# Crystals of space group I-4 that contain sulfur: selection by minimum optical phonon frequency

The minimum optical phonon frequency of 9 crystals of space group I-4 that contain sulfur is calculated one by one with PET-OMAD-S (UPET) until one reaches 75.8 cm⁻¹ within 1.0 cm⁻¹. Mean atomic mass of each candidate, already known:

```
candidate	mean atomic mass (u)
HfSnS4	70.9
AlCdSbS4	55.6
Ga2HgS4	66.9
HfZnCu2S4	62.4
ZrSnS4	56.4
TiSnS4	49.1
ZrCuAgHgS4	73.9
Zn4TeSe2S	72.4
LiIn2CuS4	53.5
```

The choice of candidates relies on earlier results for crystals of space group I-4 that contain sulfur, in which a higher mean atomic mass has mostly come with a lower minimum optical phonon frequency.

HfSnS4 first. Result 69.5 cm⁻¹.

Below target, so lower mean atomic mass next: Ga2HgS4, mean atomic mass 66.9 u, gives 57.4 cm⁻¹.

Ga2HgS4 moved the result away from the target, against the rule of thumb. Mean atomic mass does not decide alone. Search continues. To bring the result up, LiIn2CuS4 is calculated next, with a lower mean atomic mass of 53.5 u. It gives 75.3 cm⁻¹.

Result for LiIn2CuS4: 75.3 cm⁻¹. Within tolerance. Search ends.